At which biaxial strain in the (10-10) plane does the band gap of AlAs (wurtzite) come to 1.853 eV, within 0.030 eV? Runs with G0W0@PBE in ABINIT 10.8.3 were made to find out. The crystal structures had been relaxed with PBEsol beforehand. No runs were possible between or beyond the listed settings, which were 0, +1.2, +2.4 and +3.6 %.

The search began at 0 %, which gave 2.370 eV. With the first run already at the end of the available settings and its result too high, only one side was left to search. The run at +2.4 % followed and gave 2.003 eV. The last two runs, joined by a straight line, met the target near +3.4 %. The next run used +3.6 %, as near as was available, and gave 1.837 eV. This was within the tolerance, and the search ended after three runs.